Choosing the share of S replaced by Se that gives SnS (Cmc2_1) a target density

The task: find the share of S replaced by Se at which SnS (Cmc2_1) has a density of 5.3 g/cm³, give or take 0.1 g/cm³. Each trial is an r2SCAN+rVV10 calculation run in VASP 6.6.1. Keep in mind that results can be obtained for 0, 25, 62.5, 87.5 and 100 % only, so those are the settings we can check.

We start at 100 %. The result is 6.0 g/cm³. We began at one end of the range and got a value above the target. The search can only continue in one direction now. Trying 62.5 % gives 5.7 g/cm³.

We moved in the right direction, just not far enough. The next run, at 25 %, gives 5.3 g/cm³. This is within the tolerance, so the search ends here.

For reference, here are all the runs from this exercise, in the order they were carried out.

```
share replaced (%)  density (g/cm³)
100                             6.0
62.5                            5.7
25                              5.3
```